The 12 films with (10-10) faces that contain tellurium considered here are calculated one at a time with PBEsol in VASP, until one gives a work function of 4.57 eV within 0.05 eV. The mean nearest-neighbour distance of each candidate is known from earlier calculations and is listed below.

```
candidate	crystal structure	film	mean nearest-neighbour distance (Å)
Pd3Te4Se2(10-10)	–	10 Å, Se at the surface	2.60
Ni3Te2S(10-10)	–	10 Å, S at the surface	2.51
SbTe(10-10)	P-3m1	12.4 Å	2.90
Sn3Te2Se(10-10)	P-3m1	3.8 Å	2.85
LuTe(10-10)	NiAs type	10.4 Å	2.92
Ni4Te3S(10-10)	–	14 Å, S at the surface	2.53
Mn3FeTe4(10-10)	P-3m1	7.1 Å	2.61
MnCrTe2(10-10)	P-3m1	10.6 Å	2.75
SnPb2Te2Se(10-10)	P-3m1	3.8 Å	2.90
PtTe2(10-10)	CdI2 type	14.0 Å	2.65
NiTe2(10-10)	CdI2 type	16.6 Å	2.52
LiSbTe2(10-10)	P-3m1	3.7 Å	2.92
```

Within films with (10-10) faces that contain tellurium, earlier work shows that a smaller work function is mostly found together with a larger mean nearest-neighbour distance, and candidates are chosen accordingly.

LuTe(10-10) is taken first. Its work function is 3.51 eV. The value lies below the target, so Mn3FeTe4(10-10), whose mean nearest-neighbour distance of 2.61 Å is smaller, is calculated next, giving 4.54 eV. The result falls within the tolerance of the target, so this is the crystal being sought.